The question addressed here is at which biaxial strain in the (100) plane the density of states near the Fermi level of Y3Ti3Al2C2 (P4mm) equals 0.760 states/eV per atom to within 0.006 states/eV per atom. Calculations with PBE in the unnamed code are used to answer it. The available runs are restricted to the settings 0, +1.5, +3 and +4.5 %.

At 0 %, the first run yields 0.709 states/eV per atom. Because the initial run was made at the extreme setting and its value was too low, the search could continue in one direction only. At +3 % the value is 0.761 states/eV per atom. The result agrees with the target of 0.760 states/eV per atom within the tolerance, so no further run is needed.